Choosing from crystals that contain palladium by net spin moment per atom

The question is which of 9 crystals that contain palladium has a net spin moment per atom of 0.48 μB, within 0.03 μB. The net spin moment per atom is calculated with TPSS in VASP, one candidate at a time. The crystal structures had been relaxed with PBEsol before these calculations.

For each candidate, the density of states near the Fermi level is known from previous calculations:

\begin{tabular}{lrr}
\hline
candidate & structure & DOS within 0.2 eV of the Fermi level (states/eV per atom) \\
\hline
NiPd & P-3m1 & 1.800 \\
Fe3PdN & Pm-3m & 0.757 \\
CoPd & WC type & 0.978 \\
NiPd & R-3m & 1.331 \\
FeCoNiPd & Pmmm & 0.530 \\
Fe2Pd3Pt3 & P4mm & 0.937 \\
CoNi2Pd & Pmm2 & 1.347 \\
CoNi2Pd3 & Amm2 & 1.354 \\
FePd3 & Cu3Au type & 0.833 \\
\hline
\end{tabular}

Earlier results for crystals that contain palladium point to a rule that holds for most of them: a higher density of states near the Fermi level goes with a smaller net spin moment per atom. The candidates were picked on that basis. First candidate: FePd3, giving 1.09 μB. Above the target. CoNi2Pd has a higher density of states near the Fermi level, 1.347 states/eV per atom, and gives 0.87 μB. That is too high, so the next candidate has a higher density of states near the Fermi level: NiPd (P-3m1), at 1.800 states/eV per atom. It gives 0.50 μB. This is the crystal I was looking for, so the search ends here.